Question: which of 13 crystals of space group P3m1 reaches a Young's modulus of 89.0 GPa, to within 2.0 GPa? Candidates are run one after another with r2SCAN in GPAW.

The formation energy of every candidate is already known from earlier calculations:

```
candidate   formation energy (eV/atom)
Al2SbAs                        -0.4066
AlInAs2                        -0.4849
In3SbP2                        -0.2868
Zn3HgSe4                       -0.6806
ZnHgSeS                        -0.5643
MgHg2S3                        -0.7190
Zn2CdSe3                       -0.7927
SiGe                            0.0340
Sn3TeSeS                       -0.3470
ZnCdHgS3                       -0.6581
AlGa2SbAs2                     -0.3671
BaGaGeH                        -0.5920
Pb3TeSeS                       -0.6040
```

The choice is guided by earlier results for crystals of space group P3m1, where the Young's modulus is mostly higher when the formation energy is higher.

1. First up is ZnCdHgS3. Its Young's modulus comes out at 52.3 GPa.
2. Too low. We move to a higher formation energy and try AlGa2SbAs2 (-0.3671 eV/atom), which gives 102.9 GPa.
3. The last two results, joined by a straight line, point to a formation energy near -0.4470 eV/atom. Of the remaining crystals, AlInAs2 fits best (-0.4849 eV/atom). Its result is 89.5 GPa.

That matches the target of 89.0 GPa, so the search ends here.